Candidates among films with (10-10) faces for a specified ionisation energy

I search 13 films with (10-10) faces for an ionisation energy of 6.398 eV ± 0.200 eV, calculating one candidate after another with HSE06 in the unnamed code. All calculations start from structures relaxed with PBEsol.

The table below lists the band gap of every candidate, taken from earlier calculations.

| candidate | crystal structure | film | band gap (eV) |
|---|---|---|---|
| Sc2InN3(10-10) | P-3m1 | 11.2 Å | 0.8 |
| In6PN5(10-10) | P31m | 5.5 Å | 1.5 |
| AlAs(10-10) | – | 14 Å, As at the surface | 2.1 |
| ScInN2(10-10) | R-3m | 3.8 Å | 1.2 |
| Al4As3N(10-10) | – | 14 Å, N at the surface | 1.6 |
| SiC(10-10) | wurtzite | 10.7 Å, H-capped | 3.7 |
| ScGaN2(10-10) | R-3m | 5.4 Å | 1.8 |
| Al2Ga3InSb6(10-10) | P31m | 19.7 Å | 1.2 |
| CrF3(10-10) | R-3c | 7.1 Å | 3.2 |
| Sr3P2(10-10) | P-3m1 | 8.8 Å | 0.3 |
| Al4As3P(10-10) | – | 14 Å, P at the surface | 2.2 |
| Al4SbAs3(10-10) | – | 14 Å, Sb at the surface | 1.2 |
| ZnSnF6(10-10) | R-3 | 6.0 Å | 4.7 |

Earlier results for films with (10-10) faces show that those with a larger band gap mostly have a higher ionisation energy. I use this to guide the choice. My first run is for ScInN2(10-10). The ionisation energy is 4.818 eV. Below the target, so the next candidate should have a larger band gap. Al4As3P(10-10), at 2.2 eV, gives 5.962 eV. Since the value falls short, I move to a larger band gap and choose CrF3(10-10) (3.2 eV). The result is 8.449 eV. Search ended without a match. The results and the guiding rule point to a band gap between 2.2 eV and 3.2 eV, but none of the remaining candidates falls in that interval. Closest result: Al4As3P(10-10), with 5.962 eV.